Using PET-OMAD-S+D3(BJ) in UPET 0.3.1, I look for the strain along [001] under uniaxial stress at which Ga2B3P5 (Imm2) reaches a mean nearest-neighbour distance of 2.037 Å, within 0.001 Å. The settings I can compute are limited to -2.4, -1.2, 0, +1.2 and +2.4 %.

The first run, at 0 %, gives 2.032 Å. So far the result is too low. Because stretching a crystal usually moves its atoms apart, the next run used +1.2 %. It gives 2.037 Å. This result lies within the tolerance of the target, and I stop after two runs.